Problem: at which pressure does the volume per atom of LiNbO2 (P6_3/mmc) reach 9.35 Å³, within 0.01 Å³? Calculations with r2SCAN in the unnamed plane-wave code answer this. Admissible settings: 0, 1.5, 3 and 4.5 GPa. No intermediate values can be computed.

The search begins at 1.5 GPa, where the value is 9.43 Å³. The last result is too high, and pressure lowers the volume per atom. Accordingly, 3 GPa is tried next. It yields 9.35 Å³. The tolerance is met, so no further run is needed.